Which of the crystals that contain selenium has the wanted density

Which of 9 crystals that contain selenium has a density of 4.68 g/cm³, within 0.06 g/cm³? To find out, I calculated the density with PBE+D3(BJ) in CP2K for one candidate after another. The mean atomic mass of each candidate was already known. I list it below.

| candidate | mean atomic mass (u) |
|---|---|
| HgPbSe2 (P3m1) | 141.4 |
| GeSe2 (Ibam) | 76.9 |
| Zn2TeSe (P3m1) | 84.3 |
| InCuSe2 (I-42d) | 84.1 |
| Sn2SeS3 (Imm2) | 68.8 |
| GeSe2 (C2/c) | 76.9 |
| Sb2Se3 (Pnma) | 96.1 |
| Al2TeSe (R3m) | 65.1 |
| Cu2GeSe3 (Cc) | 72.8 |

Earlier results show that, among crystals that contain selenium, a higher mean atomic mass mostly goes with a higher density. This guided which candidate I tried next. I calculated Zn2TeSe first. The result was 5.45 g/cm³. Too high. I picked Al2TeSe next, with a lower mean atomic mass of 65.1 u, and obtained 3.94 g/cm³. From a linear estimate through the last two results, the target lies near a mean atomic mass of 74.5 u. The closest remaining candidate is Cu2GeSe3, at 72.8 u. It gave 5.57 g/cm³. Following a straight line through the last two results leads to a mean atomic mass of about 68.6 u. I ran Sn2SeS3, the nearest remaining candidate at 68.8 u, and obtained 4.70 g/cm³. Since this result is within the tolerance, I stopped here. This is the crystal the search was for.